Finding the right biaxial strain in the (001) plane for the volume per atom of ZrHf2TiO8 (P-42m)

Which biaxial strain in the (001) plane puts the volume per atom of ZrHf2TiO8 (P-42m) at 10.771 Å³, allowing 0.020 Å³ either way? Runs with PET-OMat-S in UPET 0.3.1 provide the answer. Runs were possible at a fixed set of values, namely -1.5, -0.75, 0, +0.75 and +1.5 %.

A first run at 0 % returns 10.956 Å³. So far the value is too high. Physics tells us that stretching a crystal usually gives it more volume. That points the search toward -1.5 %. The run there gives 10.780 Å³. This result is close enough to the target of 10.771 Å³. The search is over after two runs.